This study searches for the strain along [001] under uniaxial stress that brings the band gap of MgGa2O4 (Imma) to 2.639 eV, to within 0.004 eV, using PBEsol calculations in VASP. Only the settings 0, +0.75, +1.5 and +2.25 % were available for the runs.

At +2.25 %, the first calculation gives a value of 2.552 eV. The opening run sat at one end of the available settings, and the value it produced was too low. The remaining candidates all lie on one side, so +0.75 % comes next. Its result is 2.612 eV. According to a straight line through the previous two runs, the target lies at about +0.08 %. At 0 %, the setting closest to this, the calculation gives 2.637 eV. This is within the tolerance of the target, so the search ends here.